At which biaxial strain in the (0001) plane does Al3GaInP5 (R3m) have a volume per atom of 22.9 Å³, within 0.1 Å³? The calculations below, done with GFN1-xTB in tblite, answer this. We can only run the calculations at 0, +1.2, +2.4 and +3.6 %.

At +2.4 %, the first run gives 23.3 Å³.

The value so far is too high. Since stretching a crystal usually gives it more volume, the next run was +1.2 %, which gave 22.9 Å³. That is within the tolerance of the target, so the search ends here.